Search among films that contain bismuth for a given ionisation energy

Among 12 films that contain bismuth, one with an ionisation energy of 4.846 eV, within 0.060 eV, is to be found. Candidates are calculated one at a time with LDA in GPAW 26.7.0. A separate PBEsol relaxation preceded these calculations.

Earlier calculations give the following values of band gap for the candidates.

```
candidate            crystal structure                     film  band gap (eV)
Bi2Sb2Te3Se3(010)                 C2/m                    4.2 Å           1.23
BiSI(010)                         Pnma                    8.3 Å           1.84
Bi3SbTe4Se2(010)                    Cm                    8.6 Å           0.40
Mg5Si5Bi2As8(11-20)                  –  10 Å, Bi at the surface           0.24
Li2NbBiO6(11-20)                   R-3                    5.2 Å           1.10
Bi2Se3(010)                       Pnma                    6.2 Å           1.00
Ga2BiSb(110)                         –   9 Å, Sb at the surface           0.24
CdBiS2Cl(001)                     Pnma                   18.8 Å           0.89
LiBiTeSe(100)                   Pmn2_1                    4.5 Å           1.17
AgBiO2(010)                       C2/m                    7.1 Å           1.66
AgBiTeO(100)                    P4/nmm                    8.1 Å           0.24
Bi4Te3S3(010)                       Cm                    4.2 Å           1.28
```

The choice was guided by earlier results for films that contain bismuth: where the band gap is larger, the ionisation energy is mostly higher as well.

The first candidate is LiBiTeSe(100), with an ionisation energy of 5.071 eV. To bring the result down, Bi2Se3(010) is calculated next, with a smaller band gap of 1.00 eV. It gives 4.879 eV. The crystal sought has been found.